## A target effective hole mass among crystals that contain beryllium

Among 11 crystals that contain beryllium, we look for one with an effective hole mass of 0.44 mₑ, to within 0.01 mₑ. Each candidate is calculated in turn, with LDA in GPAW. The crystal structures had been relaxed beforehand, using r2SCAN.

Earlier calculations give us the band gap of every candidate, listed below.

| candidate | band gap (eV) |
|---|---|
| Zn2BeSe2S (Imm2) | 1.9 |
| Zn2BeS3 (P3m1) | 2.6 |
| ZnBeCdHgS4 (Cm) | 0.6 |
| Be4Se3O (P-43m) | 1.7 |
| Zn2BeHg3S6 (Cm) | 0.3 |
| ZnBeTe2 (Pmc2_1) | 1.8 |
| Y2BeP2S (P-6m2) | 0.9 |
| Mg2BeCd2HgSe6 (Pm) | 0.9 |
| BeCd2SeS2 (Imm2) | 1.3 |
| Be5CdTe6 (P31m) | 2.3 |
| Zn4Be2Cd3Hg3S12 (Cm) | 0.6 |

Earlier results give a guide for crystals that contain beryllium: when the band gap is larger, the effective hole mass is mostly larger as well.

1. The first candidate, Be4Se3O, comes out at 0.47 mₑ.
2. The value is too high. Going to a smaller band gap, the next candidate is Y2BeP2S at 0.9 eV, giving 0.44 mₑ.

Close enough to 0.44 mₑ. This crystal is the one we were after.